A target Fermi velocity among crystals of space group P3m1

We seek, among 13 crystals of space group P3m1, a crystal whose Fermi velocity is 3.201 ×10⁵ m/s, to within 0.200 ×10⁵ m/s. Candidates are calculated one after another with LDA in VASP 6.6.1. The table below lists the mean atomic masses of the candidates, which are already known.

| candidate | mean atomic mass (u) |
|---|---|
| CdNiO2 | 51 |
| NiIrRu2 | 113 |
| ZrWN | 96 |
| HfTeSe | 128 |
| YCoTeSe | 89 |
| TaNbCN | 75 |
| GaCuO2 | 41 |
| TiWN | 82 |
| InCuAgSn | 101 |
| CdSiP2 | 51 |
| TaNbP2 | 84 |
| TaNbN2 | 75 |
| MnPbAsP | 92 |

The choice is guided by a trend seen in earlier results for crystals of space group P3m1. In these, the Fermi velocity is mostly higher where the mean atomic mass is higher.

The first candidate is MnPbAsP. Its Fermi velocity comes out as 3.760 ×10⁵ m/s.

Since the value is too high, the next candidate should have a lower mean atomic mass. For TaNbP2 (84 u), the result is 2.267 ×10⁵ m/s.

The straight line through the previous two results points to a mean atomic mass of about 89 u. The nearest candidate left is YCoTeSe, whose mean atomic mass is 89 u. The result is 3.133 ×10⁵ m/s.

This value is close enough to the target of 3.201 ×10⁵ m/s. The search among the crystals ends here.